This memo describes a search among 8 crystals that contain hafnium for a crystal whose density of states near the Fermi level is 0.09 states/eV per atom, within 0.01 states/eV per atom. Each candidate is calculated in turn with PBE in GPAW. For each candidate, the mean nearest-neighbour distance has been calculated before. These values are collected in the table below.

```
candidate          mean nearest-neighbour distance (Å)
HfTa2NbSi4 (Pmm2)                                2.665
Hf6Sn2B (P-62m)                                  2.763
HfTaSi2Ge2 (C2)                                  2.642
HfTiTaN3 (P3m1)                                  2.191
ZrHfCo4Ge4 (Cmmm)                                2.439
HfC (P6_3/mmc)                                   2.228
Hf2Cu (I4/mmm)                                   2.853
HfTaGa4 (Pmmm)                                   2.664
```

Among crystals that contain hafnium, a larger mean nearest-neighbour distance has mostly gone together with a higher density of states near the Fermi level in earlier results, and the search uses this to choose the next candidate. The search begins with HfTaGa4. Its density of states near the Fermi level is 0.42 states/eV per atom. The result is above the target. We therefore move to a crystal with a smaller mean nearest-neighbour distance, namely HfC (2.228 Å), which gives 0.09 states/eV per atom. That value is close enough to 0.09 states/eV per atom, so this crystal is the one sought, found after two runs.